Search over share of Pt replaced by Ag for Pt (fcc). Goal: volume per atom = 15.687 Å³ within 0.080 Å³. Runs: PBEsol, VASP. Runs are available only at 0, 25, 50, 75 and 100 %.

First run at 100 % gives 16.621 Å³. Result of the first run is above the target. That run already sat at the limit of the range, so the search can only move one way. 50 % gives 15.710 Å³. The result is close enough to 15.687 Å³. Search ends.